We look for a band gap of 3.22 eV, within 0.09 eV, among 9 crystals that contain sodium. Each candidate gets its own B3LYP calculation in the unnamed code. The geometries used here were relaxed with PBEsol first. Already known for all candidates is the mean atomic mass, listed here:

| candidate | structure | mean atomic mass (u) |
|---|---|---|
| NaLiGa2Se4 | C222_1 | 60.7 |
| BaNaP | P-62m | 63.8 |
| Na2NiO2 | Immm | 27.3 |
| CsNaSe | P4/nmm | 78.3 |
| NaInS2 | R-3m | 50.5 |
| NaCoO2 | R-3m | 28.5 |
| Na2In3AgS6 | C2/m | 57.6 |
| Na2SO4 | Fddd | 20.3 |
| NaAgSe | P4/nmm | 69.9 |

Among crystals that contain sodium, those with a higher mean atomic mass mostly have a smaller band gap. We use this trend to choose the next candidate.

For the first candidate, NaAgSe, the band gap is 1.36 eV.

Since the result is too low, the next choice is NaInS2, with a lower mean atomic mass of 50.5 u. The calculation gives 3.14 eV.

This is within the tolerance. The search is complete.